Which of the crystals that contain gallium has the wanted band gap

Which of these 11 crystals that contain gallium comes to a band gap of 0.7 eV, within 0.1 eV? Each is calculated in turn with PBE using Quantum ESPRESSO. Each crystal structure had been relaxed with PBEsol beforehand. The candidates and their known mean atomic masses are as follows.

| candidate | structure | mean atomic mass (u) |
|---|---|---|
| Ga2InP3 | Imm2 | 58 |
| ScAlGaInN4 | P2/m | 39 |
| GaAlAs2 | Pmn2_1 | 62 |
| GaNi2Sb | Pmn2_1 | 77 |
| NbGaO4 | C2/m | 38 |
| Ga2In2SbAs3 | Pm | 89 |
| AlGaO3 | R-3 | 29 |
| Ga3AlAs4 | R3m | 67 |
| GaIn2Sb3 | Cm | 111 |
| Sc2GaN3 | Cmc2_1 | 34 |
| Al2GaInSbAs3 | Pm | 73 |

Previous work on crystals that contain gallium shows that their mean atomic masses and band gaps mostly move in opposite directions, which guides the selection.

1. First comes Ga2In2SbAs3, whose band gap is 0.0 eV.
2. Too low. The next candidate should have a lower mean atomic mass, so we take GaNi2Sb (77 u). Its result is 0.0 eV.
3. The result is below the target. We turn to GaAlAs2, whose mean atomic mass is lower at 62 u, and obtain 1.2 eV.
4. A straight line through the last two results puts the target at a mean atomic mass of about 68 u. Of the remaining candidates, Ga3AlAs4 comes nearest, with 67 u, and it gives 0.7 eV.

This crystal is therefore the one sought, and the search ends after four runs.